The task was to find the biaxial strain in the (001) plane that brought the strain normal to the plane of SrIr2 (cubic Laves) to −1.5 %, within 0.3 %. Calculations were done with PBEsol in the unnamed plane-wave code. The search was limited to the settings for which runs were possible, namely -3, -1.5, +1.5 and +3 %.

Starting at +3 %, we obtained −3.1 %. +1.5 % came next and gave −1.6 %. It was chosen because the value had been too low and a crystal that is stretched in a plane usually gets thinner across it. It was within the tolerance, so the search stopped there.